### On the strain along [0001] under uniaxial stress at which SiO2 (P6_222) attains a prescribed band gap

For SiO2 (P6_222), the aim is a band gap of 5.89 eV, within 0.01 eV, and the quantity to be varied is the strain along [0001] under uniaxial stress. The calculations were carried out at the PBE level in GPAW 26.7.0. Before these calculations, the structures were relaxed using r2SCAN. Calculations are, however, available only at -1, 0, +1 and +2 %, so the answer must be drawn from these settings alone.

The calculation at 0 % returns 5.96 eV. As the value is above the target and the direction is not yet known, a second point is taken at −1 %, giving 5.98 eV. The last step went the wrong way, so the next run is at +1 %, on the other side. It gives 5.93 eV. A linear estimate from the last two points places the target near +2.6 %, so the next run is at +2 %, the closest setting available. It gives 5.89 eV. As this is within the tolerance of the target, the search is complete, having required four runs in all.